**Search over biaxial strain in the (100) plane for a target density of Fe4Ge7Sn (Amm2)**

The aim is to find the biaxial strain in the (100) plane at which Fe4Ge7Sn (Amm2) has a density of 7.628 g/cm³, within 0.020 g/cm³. Each run is a SevenNet-l3i5 calculation in SevenNet. The choice of setting is restricted to -2, -1, 0, +1 and +2 %.

Starting at 0 % gives 7.791 g/cm³. Value too high. The correction follows from the fact that stretching a crystal usually lowers its density, so +2 % is run next and gives 7.621 g/cm³. This is within the tolerance, and the search ends after two runs.